### The volume per atom of MgZn2Te3 (P3m1) as a function of biaxial strain in the (11-20) plane

Calculations with PBEsol, run in VASP 6.6.1, were set up to find the biaxial strain in the (11-20) plane at which the volume per atom of MgZn2Te3 (P3m1) reached 29.935 Å³, give or take 0.050 Å³. Only a fixed set of settings was available for the simulations: -1.6, -0.8, 0, +0.8 and +1.6 %.

The search began at 0 %, which gave 29.681 Å³. The value so far was too low. Since stretching a crystal usually gives it more volume, the next run used +1.6 %, which gave 30.254 Å³. The last two runs, joined by a straight line, pointed to roughly +0.71 %. At +0.8 %, the closest setting on offer, the result was 29.959 Å³. This matched 29.935 Å³ closely enough, and the search was complete.